Goal: a volume per atom of 8.603 Å³ for AlBN2 (P3m1), within 0.030 Å³, by choice of biaxial strain in the (0001) plane. The runs are done with PW91 in SIESTA 5.4.2. Only the settings 0, +1.5, +3 and +4.5 % are available for runs.

The first run, at +3 %, gives 8.814 Å³.

So far the result is too high. We know that stretching a crystal usually gives it more volume. This points to +1.5 % as the next setting, which gives 8.603 Å³.

This falls within the tolerance. The search is complete after two runs.